At what biaxial strain in the (001) plane does NbNi3 (Pmmn) reach a density of 9.48 g/cm³, to within 0.01 g/cm³? Calculations with PBEsol in VASP can settle this. You can't pick an arbitrary value here. Runs are possible only at -0.75, 0, +0.75 and +1.5 %.

At +1.5 % the result is 9.24 g/cm³. The value so far is too low. Since stretching a crystal usually lowers its density, the next setting to try is +0.75 %, and that gives 9.32 g/cm³.

Drawing a straight line through the last two points puts the target near -0.75 %. The closest setting I can use is -0.75 %, and it gives 9.48 g/cm³. The result is within the tolerance around the target, which ends the search after three runs.

Below is a summary of every calculation mentioned above, listed in the order it was done.

```
strain (%)  density (g/cm³)
1.5                    9.24
0.75                   9.32
-0.75                  9.48
```